Among 11 crystals of space group P4/mmm, we search for one whose mean nearest-neighbour distance equals 2.0280 Å to within 0.0300 Å. Each candidate is calculated in turn with PET-OMat-S in UPET 0.3.1. The following table gives the mean atomic mass, already available for all candidates.

<table>
<tr><th>candidate</th><th>mean atomic mass (u)</th></tr>
<tr><td>K2RuMoO6</td><td>37</td></tr>
<tr><td>Y2Al5GaN8</td><td>31</td></tr>
<tr><td>Al4CuRh5</td><td>69</td></tr>
<tr><td>BaEuSn2O6</td><td>62</td></tr>
<tr><td>TaNbGa6</td><td>87</td></tr>
<tr><td>Al7Si</td><td>27</td></tr>
<tr><td>Cs2LuAuI6</td><td>140</td></tr>
<tr><td>Fe4Co3Pt</td><td>74</td></tr>
<tr><td>In2PN</td><td>69</td></tr>
<tr><td>GeSnSe2</td><td>87</td></tr>
<tr><td>Al3Rh2Ru</td><td>65</td></tr>
</table>

The choice of candidates is guided by earlier results for crystals of space group P4/mmm, in which a higher mean atomic mass usually came with a larger mean nearest-neighbour distance.

The first candidate is K2RuMoO6, and its mean nearest-neighbour distance comes out as 2.1018 Å.

Since the value is too high, we move to a crystal with a lower mean atomic mass, namely Y2Al5GaN8 at 31 u. Its result is 2.0410 Å.

Since this result falls within the tolerance, this is the crystal that was sought, found after two runs.